Search over strain along [1-100] under uniaxial stress for a prescribed density of FeNi2Pt (P-6m2)

Objective: find the strain along [1-100] under uniaxial stress at which the density of FeNi2Pt (P-6m2) reaches 12.247 g/cm³ within 0.010 g/cm³. Each run is a PBE calculation in Quantum ESPRESSO. Runs are available only at the following settings: -2.4, -1.2, 0, +1.2 and +2.4 %.

The initial calculation at 0 % yields 12.124 g/cm³.

As stretching a crystal usually lowers its density, a value that is too low indicates on which side to continue. The next run uses -2.4 % and yields 12.242 g/cm³.

This meets the target within the tolerance, which concludes the search.